Using GPAW with PBEsol, runs for ScVMo2 (P2/m) at different values of biaxial strain in the (010) plane are made until the density comes within 0.010 g/cm³ of 7.700 g/cm³. Runs can be done at -1.5, 0, +1.5 and +3 % only.

At 0 %, the first calculation returns 7.618 g/cm³. With the value too low and the fact that stretching a crystal usually lowers its density, -1.5 % is the next setting to run. It yields 7.705 g/cm³. This meets the tolerance. Search finished. An exact 7.700 g/cm³ would lie at roughly -1.41 %, by interpolation between the runs.